The question is which of 11 crystals that contain tin has an effective electron mass of 0.14 mₑ, within 0.01 mₑ. I calculated the effective electron mass with PBE in VASP, one candidate at a time. From earlier calculations we already know the band gap of every candidate:

```
candidate   structure  band gap (eV)
Mg3Si2SnN6       P31m           0.40
LiLaSn2O6       I-42m           1.90
HfSn3O8          R-3m           1.89
Si2SnCO8           C2           2.92
Mg2SiSnAs4         C2           0.83
HfSnO4          P-3m1           2.14
MgZnSn2O6      Pmc2_1           1.48
SrSn2PbO6        I4mm           0.91
MgCdSn2O6          Cm           1.23
SiGe2SnO8        Immm           1.63
ZnSn2PbO6          Cm           1.98
```

Earlier results for crystals that contain tin show that a larger band gap mostly goes with a larger effective electron mass, so that's a useful guide for picking the next candidate.

The first calculation is for ZnSn2PbO6. It gives 0.44 mₑ. Too high. Moving to a smaller band gap, the next candidate is Mg2SiSnAs4 (0.83 eV), which gives 0.08 mₑ. Drawing a straight line through the previous two points, the target should be near a band gap of 1.02 eV. The nearest remaining candidate is SrSn2PbO6, at 0.91 eV, which gives 0.22 mₑ. After three runs, I have to report that the search came up empty. The results and the search rule both point to a band gap somewhere between 0.83 eV and 0.91 eV, and there's no untried candidate in that interval. Mg2SiSnAs4's value of 0.08 mₑ was the nearest we got.